# Tuning the Fermi velocity of WMoN2 (P-3m1) by biaxial strain in the (0001) plane

Problem: for WMoN2 (P-3m1), which biaxial strain in the (0001) plane brings the Fermi velocity to 6.8 ×10⁵ m/s within 0.1 ×10⁵ m/s? Each trial is a PBE calculation in VASP. We may compute the crystal at 0, +1, +2 and +3 % and at no other setting.

We begin at 0 % and obtain 7.2 ×10⁵ m/s. An end setting was used first and its value is too high. Only one side is left to search, and +1 % comes next, with 7.1 ×10⁵ m/s. Not far enough yet. The next run, further along at +2 %, gives 7.0 ×10⁵ m/s. Still short of the target in the right direction, we move further to +3 %. It yields 6.8 ×10⁵ m/s. Close enough to 6.8 ×10⁵ m/s, within the tolerance. Done.